**Which of the crystals of space group P-3m1 that contain hydrogen has the wanted volume per atom**

The task is to find, among 8 crystals of space group P-3m1 that contain hydrogen, one with a volume per atom of 12.370 Å³, give or take 0.800 Å³. Each candidate is calculated in turn with PET-MAD-S 1.6 in UPET. We already know the mean atomic mass of all candidates. Here it is:

| candidate | mean atomic mass (u) |
|---|---|
| BaGa2H2 | 55.8 |
| GaIn2H9 | 25.7 |
| Li2AgHF2 | 26.8 |
| Cs2LiGaH6 | 34.9 |
| Na3AsP2H18 | 9.3 |
| K9Te3H2F | 50.4 |
| Al2GaH9 | 11.1 |
| K9Te3HF2 | 51.6 |

Past calculations on crystals of space group P-3m1 that contain hydrogen point to a trend. A higher mean atomic mass mostly comes with a larger volume per atom. This guides the choice of candidates.

1. The first calculation is for Al2GaH9. It yields 9.975 Å³.
2. That is too low, so the next candidate should have a higher mean atomic mass. The choice is GaIn2H9, whose mean atomic mass is 25.7 u. It gives 12.650 Å³.

The result falls within the tolerance. This is the crystal the search set out to find.